### Finding the pressure at which GaBPN (P3m1) reaches a target density

For GaBPN (P3m1), the pressure giving a density of 4.74 g/cm³ within 0.02 g/cm³ is located with WC calculations in SIESTA 5.4.2. The accessible settings are limited to 0, 5, 10 and 15 GPa.

The first run, at 10 GPa, gives 4.63 g/cm³.

The current value is too low, and pressure raises the density. Accordingly, 15 GPa is tried next and yields 4.74 g/cm³.

The target of 4.74 g/cm³ is thus met within tolerance, after two runs.